Using r2SCAN in VASP, we calculate the maximum zone-centre phonon frequency without LO shift of 13 crystals of the Cu3Au type one by one until one comes within 7 cm⁻¹ of 294 cm⁻¹. For each candidate, the mean nearest-neighbour distance is already known from earlier calculations:

| candidate | mean nearest-neighbour distance (Å) |
|---|---|
| FeNi3 | 2.484 |
| BaIn3 | 3.532 |
| AgPt3 | 2.809 |
| YPt3 | 2.898 |
| MnPt3 | 2.766 |
| Pt3Rh | 2.765 |
| InCd3 | 3.177 |
| CdPt3 | 2.836 |
| YSn3 | 3.319 |
| Al3Co | 2.657 |
| HfRh3 | 2.767 |
| YPb3 | 3.437 |
| CaBi3 | 3.518 |

In earlier results for crystals of the Cu3Au type, the crystals with a lower maximum zone-centre phonon frequency without LO shift were mostly the ones with a larger mean nearest-neighbour distance, so we use the mean nearest-neighbour distance to guide the search.

Our first calculation is for CaBi3. The result is 133 cm⁻¹.

Since that falls short, we go for a smaller mean nearest-neighbour distance. AgPt3, with a mean nearest-neighbour distance of 2.809 Å, gives 198 cm⁻¹.

That is too low. The next candidate, FeNi3, has a smaller mean nearest-neighbour distance (2.484 Å) and gives 289 cm⁻¹.

So this crystal matches within the tolerance, and the search stops here.